### Selecting from crystals of space group Cmmm by transverse speed of sound

We search 13 crystals of space group Cmmm for a transverse speed of sound of 4.389 km/s within 0.090 km/s, calculating each candidate separately with PBEsol in the unnamed code.

The following table gives the known mean atomic mass for all candidates.

| candidate | mean atomic mass (u) |
|---|---|
| MgZnO2 | 30.4 |
| TiNb | 70.4 |
| Ta2CuRu | 131.6 |
| TiSiO4 | 23.3 |
| Hf2SiGeO8 | 48.8 |
| Nb2CuRu | 87.6 |
| SnPb3Se4 | 132.0 |
| TiAl6W | 49.2 |
| Hf3MoN4 | 85.9 |
| NbMo3 | 95.2 |
| TaW | 182.4 |
| LuSc2F9 | 36.3 |
| Al3PtRu2 | 79.7 |

For crystals of space group Cmmm, earlier results link a higher mean atomic mass to a lower transverse speed of sound in most cases, and the choice of the next candidate follows this trend.

We start with NbMo3, whose transverse speed of sound comes out as 3.309 km/s. Too low, so we choose TiAl6W, whose mean atomic mass is lower at 49.2 u. Its result is 4.413 km/s. The result falls within the tolerance of the target, so this crystal is the one sought, found after two runs.